We look for the pressure at which ZrTiGe2O6 (P4/mmm) has a lattice parameter c of 7.84 Å. A deviation of up to 0.01 Å is accepted. Each run is a PBEsol calculation with VASP. Only the settings 0, 2, 4, 6 and 8 GPa are available for runs.

The first run, at 0 GPa, gives 7.89 Å. The last result is too high. The relevant physics is that pressure usually shortens the lattice parameters. 4 GPa lies on the side this suggests. Its result is 7.84 Å. The result falls within the tolerance. The search is done, with two runs in total.